For ReMoSe2S2 (P-6m2), we search for the biaxial strain in the (0001) plane that brings the density of states near the Fermi level to 0.46 states/eV per atom, within 0.01 states/eV per atom. Each run uses rev-vdW-DF2 in VASP. The available runs use 0, +0.5, +1 and +1.5 %, and nothing lies in between.

A first run at 0 % returns 0.40 states/eV per atom. The search starts at the end of the available range, but the value there is too low. As a result, every remaining candidate lies on one side, and +1 % comes next. It yields 0.46 states/eV per atom. The search ends here, since the result matches 0.46 states/eV per atom within the tolerance.